**Crystals that contain selenium: looking for a chosen band gap**

Which of 11 crystals that contain selenium has a band gap of 2.925 eV, within 0.100 eV? We calculate the band gap one candidate at a time with SCAN in GPAW. For the structures, we relied on a prior relaxation with r2SCAN.

The following table gives the known mean atomic mass of each candidate.

```
candidate           mean atomic mass (u)
NaCu4Se4 (P-3m1)                   65.90
ZnCdSe2 (P3m1)                     83.93
NaGaTeSe (P4mm)                    74.82
Au2HgSiSe4 (I-42m)                117.31
HgSe (zinc blende)                139.78
Sn3PbSe4 (Pm-3m)                  109.90
RbLiSe (P4/nmm)                    57.13
Mg3ZnSeS3 (Pm)                     39.18
AlAgSeS (Cc)                       61.47
Mg4TeSe3 (Pm-3m)                   57.72
CdSe (wurtzite)                    95.69
```

Among crystals that contain selenium, a higher mean atomic mass has mostly gone with a smaller band gap in earlier results. We use that to guide the choice. The search begins with Mg3ZnSeS3. Its band gap is 3.197 eV. The result is too high, so the next mean atomic mass should be higher. RbLiSe has 57.13 u. It gives 2.909 eV. With that, the crystal we were after is found, after two runs.